# The minimum direct gap of BaLiLaTeO6 (F-43m) as a function of pressure

The aim here is to find the pressure at which the minimum direct gap of BaLiLaTeO6 (F-43m) reaches 3.41 eV, within 0.03 eV. The calculations use mBJ in VASP. The calculations start from structures that had already been relaxed with r2SCAN. Only the settings 0, 4, 8 and 16 GPa were available for the calculations.

We start at 16 GPa, which gives 3.91 eV.

With the first run at an extreme setting and its value too high, every remaining setting lies on one side of it. Of these, we take 4 GPa next, and it gives 3.43 eV. With this result inside the tolerance, we can stop the search.